**Volume per atom of CaF2 (fluorite) as a function of share of Ca replaced by Zn**

The share of Ca replaced by Zn giving CaF2 (fluorite) a volume per atom of 10.249 Å³ (within 0.200 Å³) is sought. Each run uses r2SCAN in VASP 6.6.1. Runs are available only at 0, 25, 50, 75 and 100 %.

At 25 %: 12.676 Å³. To see which way to go from a value that is too high, run at 75 %. It gives 11.116 Å³. Still short of the target. Further on at 100 % gives 10.377 Å³. The result is close enough to 10.249 Å³. Search ends.